### Target density of GeSn2N4 (P2_1/m): search over biaxial strain in the (001) plane

The biaxial strain in the (001) plane at which the density of GeSn2N4 (P2_1/m) comes to 5.445 g/cm³, within 0.008 g/cm³, is sought. Calculations were performed with PBE in VASP. No settings other than 0, +1, +2 and +3 % were considered in the calculations.

The first run, at 0 %, gives 5.556 g/cm³. The next run used +2 %, which gave 5.450 g/cm³. This setting was chosen on the side indicated by physics, since stretching a crystal usually lowers its density and the preceding value was too high. The deviation from the target is within the tolerance. The search was therefore closed.